At which biaxial strain in the (100) plane does the effective hole mass of HfTi3O8 (P2/m) reach 2.265 mₑ, within 0.050 mₑ? Answered by LDA calculations in VASP 6.6.1. Choice of setting is restricted to -1.5, -1, -0.5 and 0 %.

Start at 0 %, giving 2.112 mₑ. Value too low at the extreme setting of the first run. That leaves settings on one side only. Next: −1 %, giving 2.530 mₑ. A straight line through the last two runs reaches the target near −0.37 %. The nearest available setting is −0.5 %, which gives 2.258 mₑ. That meets the target of 2.265 mₑ within tolerance after three runs. Search complete.